The mean nearest-neighbour distance of Ag2SnPbO4 (P-6m2) depends on the pressure. We look for the pressure at which it equals 2.137 Å, within 0.003 Å. All runs use PBEsol in VASP 6.6.1. Runs are possible only at the settings 0, 3, 6, 9 and 12 GPa.

The first run is at 0 GPa. It gives 2.162 Å. The value so far is too high. We know that pressure usually brings the atoms closer together. This tells us which side to search. The next setting is 3 GPa, and it gives 2.143 Å. The last step went the right way, but not far enough. We continue to 6 GPa. This gives 2.127 Å. We cannot hit 2.137 Å with any available setting. The two neighbours 3 GPa and 6 GPa bracket it, but both fall outside the tolerance. The closer one is 3 GPa, which gives 2.143 Å. By linear interpolation, the target corresponds to about 4.1 GPa.